We looked for a crystal among 9 crystals of space group Pmm2 whose mean nearest-neighbour distance is 2.25 Å, with a tolerance of 0.02 Å. Each candidate was calculated in turn with LDA in VASP 6.6.1.

We already have the mean atomic mass for all candidates. It is given in the following table.

| candidate | mean atomic mass (u) |
|---|---|
| Zr3TiSe8 | 79.44 |
| SiGe7 | 67.06 |
| Ni3Cu3Sb2 | 76.28 |
| NaLiTa2O6 | 48.78 |
| KLiTa2O6 | 50.39 |
| RbLiTa2O6 | 55.03 |
| Nb3Al2Mo3 | 77.57 |
| AlGaIn2P4 | 56.28 |
| CdSnTeSe | 109.42 |

Previous results for crystals of space group Pmm2 suggest that the mean atomic mass and the mean nearest-neighbour distance tend to rise together: a higher mean atomic mass mostly means a larger mean nearest-neighbour distance. We let this guide our choice. The first candidate is Nb3Al2Mo3, and its mean nearest-neighbour distance comes out as 2.56 Å. The result is too high. RbLiTa2O6, with a mean atomic mass of 55.03 u, is a candidate with a lower mean atomic mass, and it gives 2.02 Å. A straight line through the last two results puts the target at a mean atomic mass of about 64.63 u. Of the candidates left, SiGe7 comes nearest (67.06 u), and it gives 2.42 Å. The linear estimate from the last two results is a mean atomic mass of about 61.95 u. We chose AlGaIn2P4, the nearest of those left at 56.28 u, and got 2.40 Å. In the end the search came up empty. To hit 2.25 Å, we would need a crystal whose mean atomic mass is between 55.03 u and 56.28 u, going by the trend in our results and the rule we followed. There is no untried candidate in that range, so we stopped after four runs. The closest value we saw was 2.40 Å, for AlGaIn2P4.